### Tuning the mean nearest-neighbour distance of In8As5P3 (Pm) by biaxial strain in the (001) plane

We look for the biaxial strain in the (001) plane at which the mean nearest-neighbour distance of In8As5P3 (Pm) reaches 2.5666 Å, within 0.0020 Å, using PET-OMat-S+D3(BJ) in UPET. We can run at -2, -1, 0, +1 and +2 % only.

First, at 0 %: 2.5884 Å.

It is known that stretching a crystal usually moves its atoms apart. As the current value is too high, the search moves to -2 % and obtains 2.5670 Å. The search ends at -2 % with 2.5670 Å, after two runs.